Among 11 crystals that contain chlorine, one with a formation energy of −0.6046 eV/atom, within 0.0400 eV/atom, is to be found. Candidates are calculated one at a time with PBE+D3 in VASP. Known volume per atom of the candidates, from previous calculations:

| candidate | structure | volume per atom (Å³) |
|---|---|---|
| Zn2PCl | P3m1 | 22.32 |
| SnH5CN2Cl3 | Amm2 | 16.44 |
| CsCuCl3 | cubic perovskite | 24.55 |
| Cs2Sn2Br3Cl3 | P-4m2 | 37.13 |
| CsPbCl3 | cubic perovskite | 36.46 |
| Cd3Cl4F2 | I4/mmm | 27.87 |
| CsCaCl3 | cubic perovskite | 31.98 |
| Cs2Sn2Br3Cl3 | Pmmm | 37.08 |
| Cd3Br2Cl2F2 | Fmmm | 29.08 |
| CsHgCl3 | cubic perovskite | 30.89 |
| Cs2Sn2Br3Cl3 | P4mm | 37.10 |

Earlier results for crystals that contain chlorine show that those with a larger volume per atom mostly have a lower formation energy. This was used to guide the choice.

The first candidate is Cs2Sn2Br3Cl3 (P-4m2), with a formation energy of −1.5586 eV/atom. Below target, so the next candidate has a smaller volume per atom: CsCuCl3 at 24.55 Å³, giving −1.2343 eV/atom. The result is too low, so a crystal with a smaller volume per atom is taken next: SnH5CN2Cl3, with 16.44 Å³. It gives −0.6123 eV/atom. This crystal matches the target, so the search is stopped. Total: three runs.